The following question is considered: which of 11 aluminium-doped crystals has a change in volume per atom of 1.231 %, within 0.080 %? The change in volume per atom is obtained with HISS in the unnamed plane-wave code, one candidate after another. Earlier calculations provide the distance to the site's neighbours for every candidate. These values are collected in the following table.

```
candidate,crystal structure,defect,mean distance to neighbours (Å)
YSi2,I4_1/amd,"Al-doped, cell of 30 atoms",2.38
Nb3In,Pm-3n,"Al-doped, cell of 32 atoms",2.87
W2B,I4/mcm,"Al-doped, cell of 24 atoms",2.45
Nb,bcc,"Al-doped, cell of 32 atoms",2.85
W,bcc,"Al-doped, cell of 32 atoms",2.76
Ti10Si3Ge3,P-62m,"Al-doped, cell of 32 atoms",2.74
CdSiSnO5,C2/c,"Al-doped, cell of 32 atoms",1.74
Ti5Si3,P6_3/mcm,"Al-doped, cell of 48 atoms",2.72
MgIn7,Fm-3m,"Al-doped, cell of 32 atoms",3.27
BaSi2,P4_332,"Al-doped, cell of 48 atoms",2.51
In4CdP4S,R3m,"Al-doped, cell of 40 atoms",2.40
```

The choice is guided by a trend seen in earlier results for aluminium-doped crystals: among them, a larger distance to the site's neighbours mostly goes with a smaller change in volume per atom. For the first candidate, Al-doped Ti10Si3Ge3, the calculation gives 0.809 %. A crystal with a smaller distance to the site's neighbours is needed because the last value is too low. The choice falls on Al-doped BaSi2 (distance to the site's neighbours 2.51 Å), which gives 0.616 %. For Al-doped BaSi2, the result departs from the target instead of approaching it. The distance to the site's neighbours therefore cannot be the sole guide, and the search goes on. Since the value falls short of the target, a candidate with a smaller distance to the site's neighbours is chosen, namely Al-doped YSi2 (2.38 Å). The calculation yields 0.725 %. From a straight line through the two most recent results, a distance to the site's neighbours of about 1.78 Å is expected to meet the target. The next candidate is Al-doped CdSiSnO5, whose distance to the site's neighbours of 1.74 Å comes closest, and the result is 1.214 %. The target of 1.231 % is met within the tolerance, and the search among the crystals ends here.